# Identifying a candidate with the required band gap among crystals that contain sodium

The aim is to find which of 9 crystals that contain sodium has a band gap of 2.2 eV, to within 0.1 eV. The band gap is calculated for one candidate at a time with r2SCAN in the unnamed plane-wave code.

The candidates and their mean nearest-neighbour distance, as obtained in earlier calculations, are tabulated below.

| candidate | structure | mean nearest-neighbour distance (Å) |
|---|---|---|
| Na2H3 | R-3c | 2.23 |
| NaNbO3 | P4mm | 2.03 |
| NaMgSb | P6_3mc | 2.91 |
| NaInTe2 | I4/mcm | 3.01 |
| NaLiIn4Ag2S8 | C2 | 2.50 |
| NaHO | P2_1/m | 1.40 |
| NaLaTi2O6 | Cmmm | 2.07 |
| NaNi4Sb12 | Im-3 | 2.64 |
| Na4MgTe2Cl2 | I4/mmm | 2.77 |

For crystals that contain sodium, previous results indicate that the band gap is mostly smaller where the mean nearest-neighbour distance is larger, and the search makes use of this.

1. The first candidate is NaLaTi2O6, whose band gap comes out at 2.0 eV.
2. The value falls short of the target, so the next candidate should have a smaller mean nearest-neighbour distance. NaNbO3, at 2.03 Å, gives 2.2 eV.

This is the crystal that was sought, and the search ends here.